## Picking one of the crystals of three elements by its density

Out of 11 crystals of three elements, I wanted one whose density came to 4.7 g/cm³ within 0.3 g/cm³. I ran PBEsol calculations in GPAW 26.7.0, one candidate after another.

The table below gives the known mean atomic mass of each candidate.

```
candidate        mean atomic mass (u)
In2Ni2Pd (P3m1)                    91
ZrSeS (Imma)                       67
IrSbSe (P2_13)                    131
IrMoGe2 (P2_1)                    108
SrSn2As2 (R-3m)                    95
KCdAs (P4/nmm)                     75
Si5SnC6 (Cm)                       28
GaIn2As3 (P3m1)                    87
Pd6Si2Ge (P-6)                     85
Cs3RbO2 (R-3m)                     86
Na6TeC (Pmmm)                      35
```

In earlier results for crystals of three elements, the density was mostly higher when the mean atomic mass was higher, which I used to pick the next candidate.

The search began with Pd6Si2Ge, for which I got 10.0 g/cm³. Since the value was too high, I went for Na6TeC, with a lower mean atomic mass of 35 u. It came out at 1.8 g/cm³. Since the value was too low, I went for ZrSeS, with a higher mean atomic mass of 67 u. It came out at 4.7 g/cm³. Since that was close enough to 4.7 g/cm³, this crystal was the one sought.